A crystal of specified formation energy from crystals that contain potassium

PBE calculations in VASP 6.6.1, one candidate at a time, seek a formation energy of -1.69 eV/atom (within 0.09 eV/atom) among 10 crystals that contain potassium.

Known mean atomic mass of the candidates:

| candidate | structure | mean atomic mass (u) |
|---|---|---|
| K2Pt4Se3S3 | Cm | 99.30 |
| K2Pb2CS | P3m1 | 89.44 |
| K5AgSe3 | P-62m | 60.03 |
| KNbO3 | Amm2 | 36.00 |
| K2La2Zr3O10 | I4/mmm | 46.45 |
| KFeSeS | Cc | 51.49 |
| K2TiPbO4 | I-4m2 | 49.66 |
| K4P3Br3 | Cm | 48.90 |
| KLaSn2O6 | Amm2 | 51.14 |
| KNaGeAs2 | Ima2 | 56.91 |

Among crystals that contain potassium, those with a higher mean atomic mass have mostly had a higher formation energy in earlier results, and the choice of candidates follows this.

First candidate: KNaGeAs2, giving -0.33 eV/atom.

To bring the value down, KNbO3 with a lower mean atomic mass (36.00 u) is calculated next: -2.56 eV/atom.

A straight line through the last two results puts the target at a mean atomic mass of about 44.16 u. Of those left, K2La2Zr3O10 comes nearest (46.45 u) and gives -3.11 eV/atom.

The result for K2La2Zr3O10 goes the wrong way, showing that mean atomic mass is not all that counts. The search continues. To bring the value up, KFeSeS with a higher mean atomic mass (51.49 u) is calculated next: -0.71 eV/atom.

The last two results, joined by a straight line, reach the target at a mean atomic mass of about 49.43 u. Of the remaining crystals, K2TiPbO4 with 49.66 u is closest. It gives -1.65 eV/atom.

This crystal meets the target -1.69 eV/atom within the tolerance and ends the search after five runs.